## Which share of Al replaced by Ga gives AlAgS2 (P3m1) the wanted shear modulus

Aim: find the share of Al replaced by Ga at which AlAgS2 (P3m1) has a shear modulus of 32.9 GPa, within 0.4 GPa. Calculations with PBEsol in GPAW. Available settings for the runs: 0, 33.3, 66.7 and 100 %. No other values can be run.

Initial setting 66.7 %. Result: 30.4 GPa.

With the value too low and only one run so far, the next run is at 100 %. It gives 27.2 GPa.

A linear estimate gives about 41 %. Run at 33.3 %, nearest possible: 33.1 GPa.

The target was 32.9 GPa, and this result is within tolerance. Done.